The biaxial strain in the (0001) plane at which the volume per atom of SiC (P6_3mc) attains 10.74 Å³, to within 0.03 Å³, is to be determined. For this purpose, calculations are carried out with PET-OMAD-S using UPET. The settings open to calculation are restricted to -1, 0, +1 and +2 %.

The search is begun at 0 %, where 10.35 Å³ is obtained.

Because the current result is too low and stretching a crystal usually gives it more volume, the search proceeds to +2 %. The value found there is 10.72 Å³. This is within the tolerance, and the search ends.